### Finding the pressure that gives LiZnSb (P6_3mc) a chosen lattice parameter a

The question is what pressure brings the lattice parameter a of LiZnSb (P6_3mc) to 4.415 Å, give or take 0.006 Å. It is settled by r2SCAN calculations in GPAW. The choice is restricted to 0, 1.5, 3 and 6 GPa.

The first run, at 6 GPa, gives 4.288 Å.

1.5 GPa is tried next because the value so far is too low and pressure usually shortens the lattice parameters. The result is 4.378 Å.

Drawing a straight line through the last two results puts the target near -0.3 GPa. At 0 GPa, the nearest available, the value is 4.415 Å.

The result is within the tolerance. The search is complete after three runs.